Task for WC (WC type): tune the pressure until the basal-plane phonon-limited resistivity at 300 K hits 10.21 μΩ cm, within 0.07 μΩ cm. All runs use PBEsol in the unnamed plane-wave code. The setup allows runs at 0, 2.5, 5 and 7.5 GPa and at no other settings.

The run at 0 GPa gives 11.08 μΩ cm. At the extreme setting tried first, the value is too high, so only one direction is open. The next run takes 2.5 GPa and returns 10.74 μΩ cm.

Drawing a straight line through the last two points puts the target near 6.4 GPa. At 7.5 GPa, the nearest option, we obtain 10.08 μΩ cm. Since the results at 2.5 GPa and 7.5 GPa bracket the target, we try 5 GPa, which lies in between, and get 10.41 μΩ cm. Between the neighbouring settings 5 GPa and 7.5 GPa, the result passes 10.21 μΩ cm, but neither run lands within the tolerance. The closest setting is 7.5 GPa with 10.08 μΩ cm. A linear estimate places the target at roughly 6.5 GPa.